We want to find, among 11 crystals that contain fluorine, one whose minimum direct gap is 6.6 eV to within 0.2 eV. Each candidate is calculated in turn with LDA in GPAW 26.7.0. All structures were first relaxed with PBE and then used as they were.

The mean atomic mass of each candidate is already known and is listed below.

```
candidate                  mean atomic mass (u)
RbBe2BO3F2 (R32)                             22
Tl3BiF6 (Fm-3m)                              94
CsCaF3 (cubic perovskite)                    46
SnF2 (rutile)                                52
CaLiInF6 (P-31c)                             31
Ba3HfF10 (Pmmm)                              56
YTeF (P4/nmm)                                79
Ca2SbF (R-3m)                                55
SnF2 (P4_12_12)                              52
HfPb3F10 (Pmmm)                              71
Cs2InTlF6 (Fm-3m)                            70
```

In earlier results for crystals that contain fluorine, the mean atomic mass and the minimum direct gap mostly move in opposite directions, those with a higher mean atomic mass having a smaller minimum direct gap. We follow this trend in choosing.

1. The first candidate is Cs2InTlF6, and its minimum direct gap comes out as 4.3 eV.
2. Since the result is too low, we move to CsCaF3, whose mean atomic mass of 46 u is lower. Its result is 6.6 eV.

This crystal is the one we were looking for, found after two runs.